The aim was a maximum zone-centre phonon frequency without LO shift of 771.7 cm⁻¹ for LaNbO4 (I4_1/a), within 0.9 cm⁻¹, by adjusting the pressure. All runs were PET-MAD-S 1.6 calculations in UPET 0.3.1. We can run at 0, 3, 6 and 9 GPa, but not at anything in between or beyond those.

A first calculation at 0 GPa came out at 759.5 cm⁻¹.

The first run used a setting at one end of the range, and its result was too low. That leaves only the settings on one side, so I tried 6 GPa next, which gave 772.0 cm⁻¹.

That falls within the tolerance, so no further runs were needed.